**Matching a wanted volume per atom among crystals of space group P6/mmm**

Which of 10 crystals of space group P6/mmm has a volume per atom of 33.2 Å³, within 0.5 Å³? We calculate the volume per atom of one candidate at a time with PBE in VASP.

We already know the mean atomic mass for all candidates. Here are the values.

| candidate | mean atomic mass (u) |
|---|---|
| ScB2Sb3 | 71.98 |
| Hf2SiBr | 116.24 |
| NiSi2 | 38.29 |
| Si2Ge2P | 46.48 |
| Cs2Ru | 122.30 |
| Ta2SiI2 | 128.76 |
| NaLi5 | 9.62 |
| BaC3 | 43.34 |
| Sn3C2 | 76.03 |
| RbRu2 | 95.87 |

Earlier data on crystals of space group P6/mmm suggest that the mean atomic mass and the volume per atom rise together: a higher mean atomic mass mostly comes with a larger volume per atom. The choice of candidates follows this.

First up is NiSi2, yielding 20.6 Å³.

The result falls short. The next candidate, Hf2SiBr, has a higher mean atomic mass of 116.24 u and yields 23.7 Å³.

Since the value lies below the target, we choose Ta2SiI2 for its higher mean atomic mass, 128.76 u. Its result is 33.4 Å³.

That matches the target of 33.2 Å³, and the search ends after three runs.